ScN (rock salt), maximum zone-centre phonon frequency without LO shift. Want 334.50 cm⁻¹, within 2.00 cm⁻¹. Will scan biaxial strain in the (001) plane. PBEsol calculations in the unnamed code. The available settings are 0, +0.75, +1.5 and +2.25 %. Nothing in between can be run.

Started at +0.75 %. Result: 319.10 cm⁻¹. Value too low so far. Direction unknown, so tried 0 %. Got 303.78 cm⁻¹. A line through the last two points hits the target near +1.50 %. Closest option is +1.5 %. Got 333.49 cm⁻¹. Target met. +1.5 % gives 333.49 cm⁻¹. Total: three runs.